At what pressure does the volume per atom of Ga2InAs3 (Imm2) come to 24.081 Å³, within a tolerance of 0.030 Å³? This is settled by calculations at the PBEsol level in GPAW 26.7.0. Calculations are, however, available only at 0, 0.5, 1, 1.5 and 2 GPa, so the answer must be drawn from these settings alone.

At 2 GPa, the calculation yields 23.907 Å³. Because pressure lowers the volume per atom, a value that is too low indicates which side of the range to explore. The next run, at 1.5 GPa, yields 24.069 Å³. The result lies within the tolerance, so no further runs are needed.